### Finding a target elastic constant C11 among crystals that contain copper

Among 14 crystals that contain copper, the search looks for one with an elastic constant C11 of 164.3 GPa (within 5.0 GPa). Each candidate is calculated separately with MEAM in LAMMPS.

For each candidate, the volume per atom is already known from previous calculations. These values are listed below.

```
candidate           volume per atom (Å³)
CoCu (P4/nmm)                     11.587
CoCu (R-3m)                       11.608
Co5Cu (P-6m2)                     11.222
Co2Cu (I4/mmm)                    11.431
Cu4Pd (I4/m)                      11.951
Cu3Pt2 (R-3m)                     13.436
CoCu2 (fluorite)                  13.984
Co5Cu (P-3m1)                     11.227
CoCu3 (Cu3Au type)                11.794
Cu4Pt (R-3m)                      12.748
NiCu4 (R-3m)                      11.610
CoCu2 (I4/mmm)                    11.683
CoCu (WC type)                    11.612
Co2Cu (P-3m1)                     11.391
```

Among crystals that contain copper, earlier results suggest that the elastic constant C11 mostly falls as the volume per atom rises. The search uses this to choose the next candidate. The search begins with Cu3Pt2, which gives 299.1 GPa. Too high, so the next choice is CoCu2 (fluorite), whose volume per atom is larger (13.984 Å³). The result is 162.2 GPa. This crystal fits the search, and no further candidates are needed.